This search looks for the pressure that gives InSe (P6_3/mmc) a maximum zone-centre phonon frequency without LO shift of 226 cm⁻¹ ± 1 cm⁻¹. The runs are made with rev-vdW-DF2 in VASP 6.6.1. Results can be obtained at 0, 0.5, 1 and 2 GPa only.

The first run is at 2 GPa and gives 229 cm⁻¹. At the extreme setting of the first run, the value is too high. This leaves settings on one side only. The search moves to 1 GPa. It gives 224 cm⁻¹. No setting meets the target. The target 226 cm⁻¹ falls between the results for 1 GPa and 2 GPa, which are neighbours. Both miss the tolerance. The nearer one is 1 GPa, at 224 cm⁻¹. Linear interpolation gives about 1.40 GPa.